The lattice parameter a of Al2Te5 (C2/m) as a function of share of Al replaced by Ga

At which share of Al replaced by Ga does the lattice parameter a of Al2Te5 (C2/m) reach 13.8048 Å, within 0.0200 Å? This is answered by calculations with HSE06+D3 in VASP 6.6.1. The admissible settings are 0, 25, 50, 75 and 100 %, and no values between them are computed.

The search starts at 25 %. The result there is 13.8557 Å. The target is lower than this. A second run, at 75 %, is needed to see in which direction to proceed, and it gives 13.6599 Å. With the target enclosed by the runs at 25 % and 75 %, we run at 50 %, which lies between them, and obtain 13.8143 Å. The result lies within the tolerance of the target value, and the search stops after three runs.